The aim was a Fermi velocity of 15.64 ×10⁵ m/s for Sn (I4/mmm), within 0.01 ×10⁵ m/s, by varying the strain along [100] under uniaxial stress. Calculations used r2SCAN in VASP. Only -3.6, -2.4, -1.2 and 0 % are available as settings for the runs.

Starting at -3.6 %, we obtain 15.69 ×10⁵ m/s.

An extreme setting was tried first. It gave a value that was too high, which left settings on one side only. The second run, with -2.4 %, gave 15.63 ×10⁵ m/s.

This meets the target within the tolerance. The search required two runs.